Finding the share of Ti replaced by Ge at which TiO2 (P6_3/mmc) reaches a set volume per atom

The task is to find the share of Ti replaced by Ge at which TiO2 (P6_3/mmc) has a volume per atom of 21.361 Å³, to within 0.100 Å³. I use rigid-ion Morse in LAMMPS for the runs. In this workflow I am limited to the settings 0, 25, 50, 75 and 100 %.

The run at 0 % comes first and gives 23.275 Å³. Because the first run, at the end of the range, gave a value that was too high, I could only move in one direction. I chose 50 % and obtained 22.016 Å³.

A linear estimate from the last two runs puts the target near 76 %, so I run at 75 %, the closest setting available. It gives 21.395 Å³. That is within the tolerance, so the search stops here.

I collect all of the runs in the following table, in the order in which they were made.

| share replaced (%) | volume per atom (Å³) |
|---|---|
| 0 | 23.275 |
| 50 | 22.016 |
| 75 | 21.395 |